Among 14 crystals of space group P1, a crystal is sought whose band gap is 1.2 eV, within 0.1 eV. Each candidate is calculated in turn with r2SCAN, using VASP.

Values of formation energy from prior calculations are available for all candidates:

```
candidate       formation energy (eV/atom)
TaNbS5                               -0.86
Si2Sn2Se7S                           -0.48
CdHg4Te4Se                           -0.28
Zr2Zn4SiGeN8                         -0.87
Cu2Au3Sn                              0.00
In2CdTe4                             -0.50
MgZnSiGeN4                           -0.89
Zn2Sn2SbAsP2                         -0.20
Ga3In3As5P                           -0.40
Al4Cu4TeSe3S4                        -0.81
Hg2GeSnSb3P                           0.05
ZnCd3Si2Ge2O12                       -1.88
Cd12TeSeS10                          -0.76
Na4Mg2SeS3                           -1.32
```

The choice is guided by earlier results for crystals of space group P1: in these, a higher formation energy mostly accompanies a smaller band gap.

1. First, MgZnSiGeN4 is calculated, giving 3.5 eV.
2. The result exceeds the target, so the search turns to a higher formation energy. With Hg2GeSnSb3P, whose formation energy is 0.05 eV/atom, the value is 0.0 eV.
3. From a straight line through the last two points, a formation energy of about -0.27 eV/atom is expected to meet the target. CdHg4Te4Se comes closest at -0.28 eV/atom and gives 0.0 eV.
4. As the value is below the target, Cd12TeSeS10 is tried next, having a lower formation energy (-0.76 eV/atom). It yields 1.2 eV.

This matches the target of 1.2 eV within the tolerance, so the search is complete.